## Screening crystals of space group P3m1 for a target density

From a set of 13 crystals of space group P3m1, a crystal with a density of 8.4 g/cm³ is sought, with a tolerance of 0.2 g/cm³. The density is computed for one candidate at a time using LDA in SIESTA 5.4.2.

The table below gives the known mean atomic mass of every candidate.

| candidate | mean atomic mass (u) |
|---|---|
| Ge5Sn2C | 76.57 |
| Mg5Hg3SeS7 | 64.17 |
| WMo3Te7Se | 120.32 |
| In2PN | 68.66 |
| Mo2TeSe3 | 92.74 |
| GaIn2As2P | 80.03 |
| Na2CuBr2Cl | 50.80 |
| GeSn8C7 | 69.15 |
| MgCdHgS3 | 72.25 |
| TaReSeS3 | 90.39 |
| ZrSi3C4 | 27.94 |
| Cu5AuI6 | 106.34 |
| MgZnTe2 | 86.22 |

For crystals of space group P3m1, previous results indicate that the density is mostly higher where the mean atomic mass is higher. The next candidate is chosen on this basis.

The first candidate is GeSn8C7, whose density comes out as 6.7 g/cm³. The value lies below the target. The search therefore moves to Mo2TeSe3, whose mean atomic mass of 92.74 u is higher, and obtains 7.4 g/cm³. This is too low, so a crystal with a higher mean atomic mass is chosen next: Cu5AuI6, with a mean atomic mass of 106.34 u. It gives 6.6 g/cm³. The calculation for Cu5AuI6 moves the result away from the target. Since this contradicts the rule of thumb, the mean atomic mass cannot be the only relevant factor. The search proceeds with the remaining candidates. Being below the target, this result points to a crystal with a higher mean atomic mass. WMo3Te7Se, whose mean atomic mass is 120.32 u, gives 8.5 g/cm³. With this result the search is complete after four runs. The crystal matches 8.4 g/cm³ within the tolerance.